I search for the biaxial strain in the (110) plane at which the in-plane stress of AuPd3 (Cu3Au type) comes to −5.574 GPa, accepting a deviation of 0.600 GPa. Each run is a PBEsol calculation in SIESTA. For the calculations, I am limited to -2, -1, +1 and +2 %.

Starting at +2 %, I get 5.713 GPa. +1 % is the next setting I try, because the value is too high and more stretching needs more tensile stress. It yields 2.727 GPa. From the last two points, a straight line gives roughly −1.8 %. The closest setting I can use is −2 %, and it gives −5.480 GPa. The result lies within the tolerance, and I end the search.